Searching crystals that contain antimony for a target density

The question is which of 12 crystals that contain antimony reaches a density of 9.23 g/cm³, with a tolerance of 0.20 g/cm³. PBEsol calculations in VASP 6.6.1 test one candidate at a time.

The known mean atomic masses of the candidates are listed below.

| candidate | mean atomic mass (u) |
|---|---|
| Mg4SbI2N (I-4m2) | 60.8 |
| Mg4SbBr2N (I-4m2) | 49.1 |
| Sc4SbP3 (Pm-3m) | 49.3 |
| Ge3Sb4 (P6_3/m) | 100.7 |
| In3SbP2 (Pmm2) | 88.0 |
| Ba2BiSbO6 (C2/m) | 70.1 |
| Na4Sb3Br3 (Cm) | 69.7 |
| NbRuSb (half-Heusler) | 105.2 |
| Al3Ga2Sb4As (Cm) | 78.2 |
| Zr3W3Sb2 (R32) | 133.6 |
| Al2GaIn3Sb3As3 (Cm) | 88.2 |
| Mn2BiSbSe4I2 (Cm) | 101.0 |

Within crystals that contain antimony, mean atomic mass and density mostly rise together in earlier results, with a higher mean atomic mass giving a higher density. This guides which candidate comes next.

Al3Ga2Sb4As comes first. Its density is 4.69 g/cm³. The value falls short, so the next candidate has a higher mean atomic mass: Zr3W3Sb2 (133.6 u), giving 11.97 g/cm³. A linear estimate puts the target near a mean atomic mass of 112.7 u, so NbRuSb, the nearest remaining at 105.2 u, comes next. The result is 9.14 g/cm³. Its result matches the target of 9.23 g/cm³ within the tolerance, and the search stops after three runs.